# Screening of films with (110) faces for a target work function

The question was which of 9 films with (110) faces would reach a work function of 4.2 eV, to within 0.1 eV. To answer it, the work function was calculated for one candidate after another with RPBE, using SIESTA. Earlier calculations had given the mean nearest-neighbour distance for each candidate, as shown in the following table.

| candidate | crystal structure | film | mean nearest-neighbour distance (Å) |
|---|---|---|---|
| Ti3S2O4(110) | – | 8 Å, S at the surface | 1.977 |
| BSb(110) | zinc blende | 5.5 Å | 2.287 |
| AgAu(110) | P4/mmm | 10.3 Å | 2.937 |
| Al3Ni5Sn2(110) | – | 10 Å, Sn at the surface | 2.479 |
| AlNi(110) | – | 10 Å, Al at the surface | 2.467 |
| CaLaMg2Ag4(110) | – | 10 Å, Ca at the surface | 2.966 |
| Al3In2Ni5(110) | – | 10 Å, In at the surface | 2.478 |
| LiGa2Ru(110) | – | 11 Å, Ga at the surface | 2.595 |
| WMoSi4(110) | C2/m | 8.9 Å | 2.571 |

The choice was guided by earlier results for films with (110) faces, in which a larger mean nearest-neighbour distance was mostly found together with a smaller work function.

The first candidate was Ti3S2O4(110), with a calculated work function of 4.8 eV. This was too high, so a crystal with a larger mean nearest-neighbour distance was chosen next: BSb(110), whose mean nearest-neighbour distance was 2.287 Å. It gave 4.9 eV. The result for BSb(110) moved away from the target, against the rule of thumb, which showed that the mean nearest-neighbour distance was not all that mattered. The search continued. To bring the value down, a candidate with a larger mean nearest-neighbour distance was needed. The choice was WMoSi4(110), at 2.571 Å, and its result was 4.8 eV. To bring the value down, a candidate with a larger mean nearest-neighbour distance was needed. The choice was AgAu(110), at 2.937 Å, and its result was 4.2 eV. Since this was close enough to 4.2 eV, this crystal was the one looked for and the search ended after four runs.